## Which of the crystals of space group P6_3/mmc that contain oxygen comes closest to a target minimum direct gap?

Among 8 crystals of space group P6_3/mmc that contain oxygen, one with a minimum direct gap of 3.1 eV, within 0.1 eV, is to be found. Candidates are calculated one by one with r2SCAN+rVV10 in VASP 6.6.1. A relaxation with PBE preceded these calculations and provided the crystal structures.

The table below lists the candidates with their mean atomic mass, which is already known.

| candidate | mean atomic mass (u) |
|---|---|
| GaInO3 | 46.51 |
| YCuO2 | 46.11 |
| YAlO3 | 32.78 |
| YScO3 | 36.37 |
| AlInO3 | 37.96 |
| ScInO3 | 41.55 |
| InCuO2 | 52.59 |
| ScBiO3 | 60.39 |

Since earlier results for crystals of space group P6_3/mmc that contain oxygen show the minimum direct gap mostly falling as the mean atomic mass rises, we choose candidates with this in mind.

A calculation for YScO3 comes first and yields 3.8 eV. Since the value is too high, we look for a higher mean atomic mass. ScInO3, at 41.55 u, gives 2.7 eV. The linear estimate from the last two results is a mean atomic mass of about 39.67 u. We take AlInO3, whose mean atomic mass of 37.96 u is nearest, and obtain 3.0 eV. This is the crystal we were looking for, so the search ends after three runs.